# Finding the pressure at which ZrN (rock salt) attains a chosen lattice parameter a

The aim here is to find at which pressure the lattice parameter a of ZrN (rock salt) comes to 4.579 Å, within 0.002 Å. I answer this with TPSS calculations in VASP. Calculations can be carried out only at the following settings: 0, 2, 4, 6 and 8 GPa.

My first run used 0 GPa and gave a value of 4.592 Å. Given that pressure usually shortens the lattice parameters, and that the value so far was too high, the appropriate next setting was 2 GPa. At this setting I found 4.580 Å. With 4.580 Å at 2 GPa, the target of 4.579 Å is met after two runs in total.